The mean nearest-neighbour distance of Ca2TiCrO6 (P4/mmm) as a function of pressure: work so far

Using PBE in VASP 6.6.1, we search for the pressure that brings the mean nearest-neighbour distance of Ca2TiCrO6 (P4/mmm) to 2.0490 Å, accepting any result within 0.0020 Å. Only the settings 0, 4, 8 and 12 GPa are available for runs.

At 8 GPa, the starting point, the result is 2.0360 Å. Our current value was too low. Physics helps here: pressure usually brings the atoms closer together. That fixes the side of the next setting, 4 GPa, and the run there gave 2.0490 Å. This result is inside the tolerance, so the search is complete.